**Finding the strain along [010] under uniaxial stress that gives Zn4TeSe2S (Cm) its target mean nearest-neighbour distance**

At which strain along [010] under uniaxial stress does the mean nearest-neighbour distance of Zn4TeSe2S (Cm) hit 2.4325 Å, within 0.0005 Å? We find out by running Stillinger-Weber calculations in LAMMPS. For this study, runs are limited to -2.4, -1.2, 0, +1.2 and +2.4 %, with nothing in between.

Our first run is at 0 %. It comes out at 2.4311 Å.

So far the result is too low. We know that stretching a crystal usually moves its atoms apart, so that points to +2.4 % as the next setting. It gives 2.4365 Å.

Between 0 % and +2.4 % is where the target must be, so +1.2 % is next. That run gives 2.4336 Å.

Between 0 % and +1.2 % the result crosses 2.4325 Å, but there is no setting in between, and neither end is close enough. We report +1.2 %, which gives 2.4336 Å. A linear estimate places the target near +0.7 %.